### Locating a target density of states near the Fermi level among crystals that contain ruthenium

Among 12 crystals that contain ruthenium, the search is for one with a density of states near the Fermi level of 0.51 states/eV per atom within 0.02 states/eV per atom, using r2SCAN+rVV10 calculations in VASP 6.6.1, one candidate at a time. Before these calculations, all structures were relaxed with r2SCAN.

Known in advance, the mean atomic mass of the candidates is shown below.

| candidate | mean atomic mass (u) |
|---|---|
| Pd5RuGe3 (Amm2) | 94.6 |
| Nb2Ru3MoSi3 (Amm2) | 74.4 |
| YRu2Si2 (I4/mmm) | 69.4 |
| V2IrRuO6 (R3) | 49.1 |
| PdRuSiGe (P2_1) | 77.1 |
| CrRuWN3 (P3m1) | 63.2 |
| Sr2TiRuO6 (I4/m) | 42.0 |
| Co5RuW2 (Amm2) | 95.4 |
| Ni2Ir3RuSi3 (P3m1) | 97.7 |
| IrRu7 (P-6m2) | 112.5 |
| KRu2BiO6 (P4/mmm) | 54.6 |
| RuRe3 (P2_1/m) | 164.9 |

For crystals that contain ruthenium, earlier results point to a link: a higher mean atomic mass usually comes with a higher density of states near the Fermi level. The search uses this as a guide.

The first candidate is RuRe3, with a density of states near the Fermi level of 0.82 states/eV per atom. With the result too high, IrRu7 is chosen for its lower mean atomic mass of 112.5 u. It yields 0.75 states/eV per atom. The value lies above the target, so the search turns to a lower mean atomic mass and takes PdRuSiGe, at 77.1 u. This gives 0.13 states/eV per atom. From a linear estimate through the last two results, the target lies near a mean atomic mass of 98.8 u. The closest remaining candidate is Ni2Ir3RuSi3, at 97.7 u, which gives 0.65 states/eV per atom. Linear estimation from the last two results suggests a mean atomic mass of about 92.2 u. With 94.6 u, Pd5RuGe3 is the nearest candidate left. It yields 0.49 states/eV per atom. With this result, the crystal sought has been found.